Here 16 crystals with the rock-salt structure are searched for a lattice parameter a of 4.6125 Å, within 0.1000 Å. PBEsol+D3 runs in GPAW 26.7.0 take them one after another. Each candidate comes with a known mean atomic mass, as follows:

```
candidate  mean atomic mass (u)
AgCl                         72
HfC                          95
TiC                          30
KI                           83
CoO                          37
PbTe                        167
LiCl                         21
TaN                          97
HfN                          96
NiO                          37
CsH                          67
CaO                          28
LiF                          13
ZrC                          52
ZrS                          62
LiH                           4
```

The choice rests on earlier results for crystals with the rock-salt structure. There, the lattice parameter a is mostly larger where the mean atomic mass is higher. The first candidate is LiF. Its lattice parameter a comes out as 3.9309 Å. The last result is below the target, so the search moves to a higher mean atomic mass. CoO, with 37 u, gives 4.2512 Å. A straight line through the last two results puts the target at a mean atomic mass of about 64 u. Closest among those left is ZrS (62 u), which gives 5.1316 Å. Joining the last two results by a straight line points to a mean atomic mass of roughly 47 u. ZrC lies nearest with 52 u and yields 4.6407 Å. The search ends with ZrC, at 4.6407 Å, after four runs.